The question here is at which biaxial strain in the (001) plane the minimum direct gap of ZnTe (zinc blende) reaches 1.17 eV, to within 0.01 eV. We answer it with PBEsol calculations in the unnamed code. The runs are restricted to 0, +0.8, +1.6 and +2.4 %. No other settings can be used.

The search begins with a run at +1.6 %, giving 1.09 eV. That is too low, and a single run does not show which way to go, so a second run is made at 0 %. It gives 1.24 eV.

On a straight line through the two most recent points, the target would be met at about +0.75 %. The closest available setting, +0.8 %, gives 1.16 eV. That is close enough to the target of 1.17 eV, and the search stops after three runs.